At which pressure does AlIn2Sb2As (P3m1) have a maximum zone-centre phonon frequency without LO shift of 367 cm⁻¹, within 2 cm⁻¹? This is determined with PBEsol calculations in VASP. The answer must come from runs at 0, 2, 4 and 6 GPa, since these are the only settings that can be computed.

Run 1 is at 0 GPa: 342 cm⁻¹. The opening run at the end of the available range fell short of the target. With one side excluded, 4 GPa is tried next. It gives 368 cm⁻¹. This meets the target: 4 GPa gives 368 cm⁻¹, after two runs. The interpolated setting for exactly 367 cm⁻¹ is about 3.85 GPa.